Using PBEsol in VASP 6.6.1, we go through 13 crystals that contain arsenic one by one, looking for a longitudinal speed of sound of 5.694 km/s within 0.090 km/s. Below is the mean nearest-neighbour distance of each candidate, as found in earlier calculations.

```
candidate      structure  mean nearest-neighbour distance (Å)
Li2Mg2BiAs         P-4m2                                 2.75
InBAsP            Pmn2_1                                 2.12
Li4Zn3CdAs4        P-43m                                 2.56
Li5MoAsPN           Pmmm                                 2.17
Al6Sb3As2P          Pmm2                                 2.50
CaBe2As2           P-3m1                                 2.44
In5SbAs4           I-4m2                                 2.66
Mg6SbAs2P           Fmm2                                 2.63
CoAs            wurtzite                                 2.28
Al4SbAs2P            R3m                                 2.45
Ta2AsP             P-6m2                                 2.54
AlGaIn2Bi2As2       Pmm2                                 2.61
Ag2AsPN4             I-4                                 1.84
```

In earlier results for crystals that contain arsenic, the ones whose mean nearest-neighbour distance is larger mostly have a longitudinal speed of sound that is lower, so the mean nearest-neighbour distance is a useful guide here.

The first candidate is Li2Mg2BiAs, and its longitudinal speed of sound comes out as 4.296 km/s.

Below the target. CoAs has a smaller mean nearest-neighbour distance, 2.28 Å, and gives 4.719 km/s.

That is too low, so a crystal with a smaller mean nearest-neighbour distance is next: InBAsP, whose mean nearest-neighbour distance is 2.12 Å. It gives 5.639 km/s.

That meets the target: InBAsP gives 5.639 km/s, close enough to 5.694 km/s. This took three runs.